We ask at which strain along [001] under uniaxial stress the minimum direct gap of HfSi3O8 (C2) reaches 5.138 eV, within 0.005 eV. PBE calculations in VASP answer this. Calculations are available only at -1.6, -0.8, 0, +0.8 and +1.6 %.

The first run, at 0 %, gives 5.113 eV.

This falls short of the target. A single run gives no direction. At -0.8 %, the result is 5.135 eV.

This value is close enough to 5.138 eV. The search is complete after two runs.